**Matching a target effective hole mass among crystals with the rock-salt structure**

The search covers 11 crystals with the rock-salt structure. The goal is an effective hole mass of 0.568 mₑ, within 0.040 mₑ. Each candidate is calculated in turn with r2SCAN+D3(BJ) in GPAW 26.7.0. The minimum direct gap of each candidate is known from earlier calculations. The table lists it.

```
candidate  minimum direct gap (eV)
SrSe                          3.24
RbBr                          4.96
NaBr                          5.08
MgO                           5.82
AgBr                          3.26
BaS                           2.64
CuBr                          1.79
KCl                           5.98
NaCl                          6.11
AgCl                          3.64
KI                            4.68
```

For crystals with the rock-salt structure, earlier results link minimum direct gap and effective hole mass. A larger minimum direct gap usually comes with a larger effective hole mass. The next candidate is chosen on this basis.

The search starts with KI, whose effective hole mass is 1.054 mₑ. Since this exceeds the target, the search moves to a smaller minimum direct gap. BaS has 2.64 eV and gives 0.589 mₑ. This crystal meets the target of 0.568 mₑ. The search stops here.